## Search over biaxial strain in the (001) plane for a chosen in-plane stress of Li4NiPdAs4 (C2/m)

The in-plane stress of Li4NiPdAs4 (C2/m) depends on the biaxial strain in the (001) plane. The aim is a value of -0.63 GPa, within 0.02 GPa. The runs use PET-OMAD-S in UPET. Calculations are available only at -1, -0.5, +0.5 and +1 %.

The first run is at +1 %. It gives 1.22 GPa. A result that is too high calls for a change of setting. The change is chosen because more stretching needs more tensile stress. -0.5 % is taken next. It yields -0.64 GPa. The tolerance is met. The search took two runs in total.